# A chosen lattice parameter c for CdGeP2 (I-42d), reached by varying the share of P replaced by As

The question is at what share of P replaced by As the lattice parameter c of CdGeP2 (I-42d) equals 11.157 Å, give or take 0.020 Å. Each run is a PET-MAD-S 1.6 calculation in UPET. The available settings are 0, 25, 50, 75 and 100 %, and no others.

The search begins at 0 %, with a result of 10.778 Å. Too low on the first run, at the edge of the range. Only one direction is left to search. With 25 %, the result is 10.907 Å. A linear estimate from the last two points puts the target near 73 %. We run the closest available setting, 75 %, and get 11.153 Å. This meets the target, and we stop.

The table below lists every run so far, earliest first.

| share replaced (%) | c (Å) |
|---|---|
| 0 | 10.778 |
| 25 | 10.907 |
| 75 | 11.153 |